At what biaxial strain in the (001) plane does the band gap of WMo3O12 (Pm) reach 1.56 eV, within 0.02 eV? To be settled by PBEsol calculations in CP2K. Geometries: taken from a prior relaxation with rev-vdW-DF2. Possible settings for the runs: -1, 0, +1 and +2 % only.

Run 1, at 0 %, gives 1.23 eV. Too low so far, and one run does not show which way to move. Second run at +2 %: 1.55 eV. This is close enough to 1.56 eV, so the search ends here, after two runs.